Aim: find which of 8 crystals that contain tin has an elastic constant C12 of 42.4 GPa, within 2.0 GPa. The elastic constant C12 is calculated with SevenNet-l3i5+D3(BJ) in SevenNet 0.13.0, one candidate at a time.

Table: mean nearest-neighbour distance for each candidate, from earlier calculations.

| candidate | mean nearest-neighbour distance (Å) |
|---|---|
| NaSn2BiO6 (P4/mmm) | 2.1763 |
| BaCaSn2O6 (P4/mmm) | 2.2063 |
| Sn3SeS5 (P3m1) | 2.5999 |
| SnPbBr6 (P312) | 2.7008 |
| Sn3N4 (Fd-3m) | 2.1282 |
| SnSeS (P3m1) | 2.6413 |
| HfSnSe3S (P3m1) | 2.6532 |
| TiSnO3 (P4mm) | 1.9630 |

Among crystals that contain tin, a larger mean nearest-neighbour distance mostly goes with a lower elastic constant C12, according to earlier results. We use this to choose the next candidate.

The search starts with HfSnSe3S. Result: 37.8 GPa. The result is too low. Next is a crystal with a smaller mean nearest-neighbour distance: Sn3SeS5, with 2.5999 Å. It gives 41.9 GPa. It matches 42.4 GPa within the tolerance. The search ends with this crystal.